Here's a search for the biaxial strain in the (010) plane at which Ba4P2ClF (C2/m) has a volume per atom of 31.68 Å³ (tolerance 0.04 Å³). All runs are PBEsol, done in VASP. Only -0.5, 0, +0.5 and +1 % are available as settings for the runs, so intermediate values can't be checked directly.

Starting at −0.5 %, the result is 31.39 Å³. The value so far is too low. Since stretching a crystal usually gives it more volume, the next setting to try is 0 %, which gave 31.60 Å³. Right direction, not enough distance. Going further to +0.5 % gives 31.81 Å³. The target of 31.68 Å³ falls between the results for 0 % and +0.5 %, two neighbouring settings, yet neither one is close enough. 0 % comes nearest at 31.60 Å³. Interpolating linearly between them puts the target at roughly +0.19 %.